Target: lattice parameter a of 6.0445 Å, within 0.0600 Å, among 8 crystals of space group P-43m that contain arsenic. Method r2SCAN, program VASP, one candidate per run.

Candidates and their mean atomic masses, known in advance:

```
candidate  mean atomic mass (u)
Ga4Sb3As                   89.9
In4Sb3As                  112.4
B4As3P                     37.4
Al4AsN3                    28.1
Mg3SbAsP4                  43.7
Al4SbAs3                   56.8
In4SbAs3                  100.7
Ga4As3N                    64.7
```

For crystals of space group P-43m that contain arsenic, a higher mean atomic mass has mostly been found together with a larger lattice parameter a in earlier results. The next candidate was selected on this basis. First run, Ga4As3N: lattice parameter a 5.3776 Å. Since the result is too low, In4SbAs3 follows, its mean atomic mass being higher at 100.7 u. It gives 6.2261 Å. By the linear estimate, the mean atomic mass should be about 93.0 u. Nearest among the remaining crystals: Ga4Sb3As, 89.9 u, giving 6.0215 Å. This result meets the target of 6.0445 Å, so the crystal sought has been found, after three runs.